To find the thickness of a film with (10-10) faces at which Ti3Al2Mo (P-3m1) has a density of states near the Fermi level of 0.56 states/eV per atom (within 0.02 states/eV per atom), I ran a series of HSE06 calculations with the unnamed plane-wave code. Before these calculations, all structures had been relaxed with r2SCAN. Only 3.9, 7.7, 11.6 and 15.4 Å are available as settings for the runs.

The first run, at 3.9 Å, gives 0.81 states/eV per atom.

The first run used the setting at the very end of the range, and its result was too high, so the search continued with the settings on the only side left, beginning with 11.6 Å. It gave 0.42 states/eV per atom.

The target lies between the results at 3.9 Å and 11.6 Å, so the next run is at 7.7 Å, in between, and it gives 0.55 states/eV per atom.

That is within the tolerance of the target, so the search stops here.